Among 13 crystals of space group P4/mmm, we looked for a crystal whose formation energy came to -0.4880 eV/atom, to within 0.1000 eV/atom, running LDA in SIESTA 5.4.2 for one candidate at a time. From earlier calculations we already had the mean nearest-neighbour distance of each candidate, listed below.

```
candidate,mean nearest-neighbour distance (Å)
Ba2NbSnO6,2.1981
ZrTiC2,2.2336
ZrHfSn2O6,2.2041
YSc2InN4,2.2580
Al2NiCu,2.4722
Sr2NbSnO6,2.1709
CoNiSi4,2.2892
Ca2NbSnO6,2.1526
InAg6Au,2.8490
MgZn3Bi2S,2.7298
NiCu2Ag,2.5555
YInN2,2.3746
LiZn,2.5511
```

The choice was guided by earlier results for crystals of space group P4/mmm, where those with a larger mean nearest-neighbour distance mostly also had a higher formation energy.

The search began with YInN2, at -1.2260 eV/atom. With the result below the target, we chose Al2NiCu, which had a larger mean nearest-neighbour distance at 2.4722 Å, and got -0.4866 eV/atom. So this crystal was the one, and the search ended.